Finding the strain along [100] under uniaxial stress that gives TiSnPb2O6 (P4mm) a chosen minimum direct gap

For TiSnPb2O6 (P4mm), the strain along [100] under uniaxial stress is varied until the minimum direct gap reaches 3.78 eV within 0.01 eV, with each run calculated by GLLB-SC in GPAW. The calculations used crystal structures that had been relaxed beforehand with PBEsol. The choice is limited to -3, -2, -1 and 0 %, because runs were possible only at these settings.

Starting at 0 % gives a value of 3.83 eV. With the first run at the limit of the range and its value too high, only the settings on the far side were left to try. -2 % came next and gave 3.78 eV. The difference from the target is within the tolerance, and the search was complete after two runs.